We searched for the share of F replaced by Cl at which Cs2PtF6 (Fm-3m) had a maximum zone-centre vibration frequency of 557.7 cm⁻¹, allowing a deviation of 5.0 cm⁻¹. All runs used PBEsol in the unnamed plane-wave code. We could only run calculations at 0, 16.7, 50, 83.3 and 100 %, so we limited the search to these settings.

The first run, at 50 %, gave 545.2 cm⁻¹.

The value was below the target, but a single run did not show the direction to move in. We tried 16.7 % next and got 560.6 cm⁻¹. This was within the tolerance, so the search stopped here.